The target is a lattice parameter a of 6.24 Å for GeBiSbTe4 (I-4m2), within 0.01 Å, and the variable to adjust is the pressure. Each run was a calculation with PW91 in SIESTA. Because the available runs cover just 0, 0.5, 1 and 2 GPa, the question can only be answered to the resolution of these settings.

The search began with a run at 1 GPa, giving 6.19 Å. It is known that pressure usually shortens the lattice parameters. As the result up to this point was too low, this pointed towards 0 GPa, which gave 6.24 Å. The result is within the tolerance of the target, so the search finished after two runs.